This search varies the pressure for Au2S (Pn-3m). The target is a density of 9.865 g/cm³, give or take 0.020 g/cm³. The calculations use rSCAN in VASP 6.6.1. We can run at 0, 1, 2 and 4 GPa. No other settings are possible.

We start at 0 GPa. The result is 9.632 g/cm³. The current value is too low. The next setting follows from physics, because pressure raises the density. We choose 1 GPa. It yields 9.751 g/cm³.

By a linear estimate, the target lies at about 2.0 GPa. The next run is at 2 GPa, the nearest available setting. It yields 9.864 g/cm³. This is close enough to the target of 9.865 g/cm³. The search is complete.

The runs appear below in the order in which they were carried out.

```
pressure (GPa)  density (g/cm³)
0                         9.632
1                         9.751
2                         9.864
```